At which pressure does the volume per atom of Pb (fcc) reach 28.67 Å³, within 0.09 Å³? We answer this with a series of PET-OMAD-S calculations in UPET. Only the settings 0, 1, 2 and 3 GPa were available for the calculations, and any answer must be drawn from them.

The search opens with a run at 1 GPa, which gives 29.34 Å³. The value so far was too high. Because pressure lowers the volume per atom, the next run used 3 GPa, which gave 28.16 Å³. Following a linear estimate of about 2.1 GPa from the last two runs, we take the closest available setting, 2 GPa, which gives 28.71 Å³. This lies within the tolerance, so the search ends here.

The following table summarizes each of the runs described above, listed in the order they were made.

```
pressure (GPa)  volume per atom (Å³)
1                              29.34
3                              28.16
2                              28.71
```